Screening crystals of space group I4/mmm that contain gold by c-axis product of resistivity and mean free path

Among 12 crystals of space group I4/mmm that contain gold, we look for one with a c-axis product of resistivity and mean free path of 31.092 ×10⁻¹⁶ Ω m² ± 0.400 ×10⁻¹⁶ Ω m². Candidates are calculated one by one with PBEsol in the unnamed code.

The volume per atom of every candidate is known from earlier calculations and listed below.

```
candidate  volume per atom (Å³)
InCuAu2                  16.584
Au3Pt                    16.465
Au                       16.999
NbAu2                    17.061
TaAu2                    16.973
AlAu2                    16.142
ScAu2                    17.832
LuAu2                    19.278
Cu2AgAu                  14.114
AuPt2                    15.660
AuPd3                    15.134
HfAu2                    17.951
```

Earlier results for crystals of space group I4/mmm that contain gold show that those with a larger volume per atom mostly have a larger c-axis product of resistivity and mean free path. This guides the choice.

The search starts with TaAu2, which yields 12.114 ×10⁻¹⁶ Ω m². Since the value falls short of the target, we pick HfAu2, with a larger volume per atom of 17.951 Å³. Its result is 30.945 ×10⁻¹⁶ Ω m². The result meets the target, so this crystal ends the search.